**Finding the biaxial strain in the (001) plane at which TiNb3O8 (Immm) reaches a target mean nearest-neighbour distance**

At which biaxial strain in the (001) plane does the mean nearest-neighbour distance of TiNb3O8 (Immm) reach 1.9468 Å, within 0.0030 Å? Calculations with PBEsol in VASP 6.6.1 are used to find it. Only the settings -3, -2, -1 and 0 % are available for runs.

Run 1, at -1 %: 1.9851 Å.

The current value is too high. Since stretching a crystal usually moves its atoms apart, the next run uses -3 %, which gives 1.9467 Å.

This is within the tolerance, and the search ends after two runs.